Using PBEsol in Quantum ESPRESSO, we look for the biaxial strain in the (100) plane that brings the density of Ga2In2Sb3As (Pm) to 5.777 g/cm³, within 0.010 g/cm³. What we have to work with is a fixed set of settings, namely -3, -2, -1 and 0 %.

We start at 0 %, which gives 5.615 g/cm³. The value so far is too low, and since stretching a crystal usually lowers its density, the next setting to try is -1 %, which gives 5.698 g/cm³. From the last two runs, a straight line suggests about -2.0 %. So -2 % is next, being the nearest we have, and it comes out at 5.781 g/cm³. So -2 % is the setting we were after, with 5.781 g/cm³ against a target of 5.777 g/cm³. That took three runs.